Target: a band gap of 4.64 eV for YScSi2O7 (C2), within 0.01 eV, to be reached by adjusting the biaxial strain in the (100) plane. Runs use PBEsol in Quantum ESPRESSO 7.5. Calculations are available at -0.8, 0, +0.8 and +1.6 % and at no other settings.

Starting at 0 %: 4.75 eV. That is too high, and one run does not show which way to go, so a second run is made at -0.8 %. It gives 4.80 eV.

Drawing a straight line through the last two results puts the target near +1.76 %. Next run at +1.6 %, the nearest available, gives 4.63 eV. Target reached within the tolerance after three runs, so no further runs are needed.

Full run list, in order:

```
strain (%)  band gap (eV)
0                    4.75
-0.8                 4.80
1.6                  4.63
```